Question: which of 15 crystals that contain lead has a formation energy of −0.471 eV/atom, within 0.100 eV/atom? The formation energy is calculated with PBEsol in Quantum ESPRESSO, one candidate at a time.

The volume per atom of each candidate is known from earlier calculations. The table lists them.

| candidate | volume per atom (Å³) |
|---|---|
| MnPb2S3 (C2/m) | 22.2 |
| SrIrPb2O6 (Fm-3m) | 14.9 |
| NaPb5 (P-42_1m) | 32.4 |
| Si7Ge2Pb (R3m) | 22.1 |
| LaAlPbO4 (I4mm) | 12.8 |
| La2HgSi2Pb (Imm2) | 25.2 |
| GeSnPb2 (P-4m2) | 34.7 |
| Mg3Pb5SeS7 (R3m) | 22.9 |
| Sr2ZrPbO6 (I4/m) | 14.1 |
| CaZr3Pb2O9 (Amm2) | 14.3 |
| Pb4Te2SeS (R3m) | 32.5 |
| SrPb3S4 (Pm-3m) | 25.8 |
| PbTiO3 (Amm2) | 12.3 |
| WPbO4 (I4_1/a) | 14.8 |
| CsPbCl3 (I4/mcm) | 34.3 |

For crystals that contain lead, volume per atom and formation energy mostly rise together: a larger volume per atom, a higher formation energy. This guides which candidate comes next.

WPbO4 is calculated first. It gives −1.936 eV/atom.

Too low. Next is a crystal with a larger volume per atom, La2HgSi2Pb at 25.2 Å³. Result: −0.474 eV/atom.

This is the crystal searched for. The search ends.